This memo tracks a search over 16 point defects in crystals that contain tellurium. Target change in volume per atom: 1.956 %, within 0.200 %. Runs use r2SCAN+D3(BJ)-ATM in the unnamed code, one crystal at a time.

Earlier runs already give the distance to the site's neighbours for all candidates. See the table.

| candidate | crystal structure | defect | mean distance to neighbours (Å) |
|---|---|---|---|
| BiSb3Te3S3 | R3m | 16.7% P | 2.6754 |
| Pt3Te4 | R-3m | Se-doped, cell of 28 atoms | 2.5846 |
| Y4TeSe2 | R-3m | 25% P | 2.7792 |
| ZnCdTe2 | R3m | Ga-doped, cell of 28 atoms | 2.7149 |
| Sb2TeSe2 | R3m | Si-doped, cell of 35 atoms | 2.8169 |
| Pt5Te2Se8 | P-3m1 | Br-doped, cell of 45 atoms | 2.7427 |
| PtTeS | P-3m1 | Sb-doped, cell of 24 atoms | 2.6600 |
| InCuTe2 | I-42d | Zn-doped, cell of 32 atoms | 2.6554 |
| HgTe | zinc blende | I-doped, cell of 32 atoms | 3.1683 |
| Zn6TeSe3S2 | P2 | N-doped, cell of 24 atoms | 1.9782 |
| CdTe | zinc blende | Ru-doped, cell of 32 atoms | 2.6206 |
| Hf3Te2S4 | P3m1 | Nb-doped, cell of 36 atoms | 2.5319 |
| AlCd2AgTe4 | Pmm2 | I-doped, cell of 32 atoms | 3.0924 |
| GeBiTe3 | P-31m | Se-doped, cell of 30 atoms | 2.3742 |
| Hf2TeSe2S | P3m1 | P-doped, cell of 24 atoms | 2.5301 |
| Ga3InTeSe3 | P3m1 | Br-doped, −0.75% biaxial strain in the (0001) plane, cell of 32 atoms | 2.6444 |

The choice follows a trend seen in earlier results. For point defects in crystals that contain tellurium, those with a larger distance to the site's neighbours mostly have a larger change in volume per atom. We start with Sb-doped PtTeS. Result: -0.069 %. Too low. We choose I-doped AlCd2AgTe4, with a larger distance to the site's neighbours of 3.0924 Å. It gives 1.431 %. Too low. Next is a crystal with a larger distance to the site's neighbours: I-doped HgTe, at 3.1683 Å. It gives 2.083 %. The target was 1.956 %. This crystal meets it, so the search stops.